Which of 8 films that contain tin has a surface energy of 1.33 J/m², within 0.05 J/m²? We calculated the surface energy with r2SCAN in VASP, one candidate at a time.

Earlier calculations provide the mean nearest-neighbour distance for all candidates. The table lists them.

```
candidate         crystal structure    film  mean nearest-neighbour distance (Å)
SnTe(001)                 rock salt  12.6 Å                               2.9564
Ge3Sn2C(11-20)                 P3m1   5.9 Å                               2.2628
KSn2AsBr2(11-20)              P-6m2   6.3 Å                               2.9332
Sn4PbSe5(110)                I4/mmm   9.0 Å                               2.9303
Cs2SnBr6(111)                 Fm-3m   6.2 Å                               2.8793
GeSn2N4(010)                 P2_1/m   8.3 Å                               1.8982
SnPbTe2(110)                 P4/mmm   9.5 Å                               3.1155
Ni3Sn2Bi2(001)                 C2/m   5.2 Å                               2.5806
```

The choice of candidates followed a trend from earlier results for films that contain tin. In these, the surface energy mostly falls as the mean nearest-neighbour distance rises. We began with Cs2SnBr6(111), which gives 0.08 J/m². To raise the result, we chose GeSn2N4(010), whose mean nearest-neighbour distance is smaller (1.8982 Å). This gives 1.80 J/m². A straight line through the last two results points to a mean nearest-neighbour distance near 2.1663 Å. The nearest candidate left is Ge3Sn2C(11-20) (2.2628 Å), and it gives 0.64 J/m². The search ended without a match. From the results so far and the search rule, the wanted crystal should have a mean nearest-neighbour distance between 1.8982 Å and 2.2628 Å. None of the untried candidates lies in this range. The closest result was that of GeSn2N4(010), with 1.80 J/m².